## Adjusting strain along [100] under uniaxial stress to reach a chosen mean nearest-neighbour distance in Si2GeN4 (Imma)

For Si2GeN4 (Imma), I searched for the strain along [100] under uniaxial stress that brings the mean nearest-neighbour distance to 1.8504 Å ± 0.0004 Å. All runs used CHGNet 0.3.0 in the chgnet package. Only the settings -1.2, 0, +1.2 and +2.4 % are open to me for calculations.

At 0 %, the first result was 1.8458 Å. So far the result is too low. It is known that stretching a crystal usually moves its atoms apart. On that basis I continued with +2.4 %, which gave 1.8504 Å. The result lies within the tolerance of the target, so no further runs are needed.